Among 9 crystals that contain zinc, we look for one with a minimum direct gap within 0.1 eV of 3.6 eV. Calculations with HSE06@PBE in GPAW are run for one candidate at a time. The geometry of each crystal was taken from a previous relaxation with r2SCAN. We already know the mean atomic mass of each candidate. The values are these:

| candidate | structure | mean atomic mass (u) |
|---|---|---|
| ZnCdW2O8 | P2 | 56.12 |
| Zn2CdO3 | P3m1 | 48.53 |
| ZnGeO3 | R-3c | 37.20 |
| ZnBe5Cd3Hg3S12 | P31m | 59.76 |
| Mg3Zn2Pb3S8 | C2/m | 67.61 |
| ZnS | wurtzite | 48.72 |
| MgZnO2 | P3m1 | 30.42 |
| ZnCdHgSe3 | Cm | 102.55 |
| Mg2ZnCdO4 | Pm | 36.30 |

For crystals that contain zinc, earlier results show that mean atomic mass and minimum direct gap mostly move in opposite directions: a higher mean atomic mass usually means a smaller minimum direct gap. The choice follows from this.

The first candidate is ZnGeO3, with a minimum direct gap of 3.4 eV.

The value falls short of the target, which points to a crystal with a lower mean atomic mass. Mg2ZnCdO4 has 36.30 u, and its calculation gives 2.7 eV.

The rule of thumb fails for Mg2ZnCdO4, whose result moved away from the target. So the mean atomic mass is not the whole story. We continue the search. Since the value is too low, we choose MgZnO2, whose mean atomic mass is lower, at 30.42 u. Its result is 3.6 eV.

This crystal meets the target of 3.6 eV within the tolerance, so it is the one we wanted.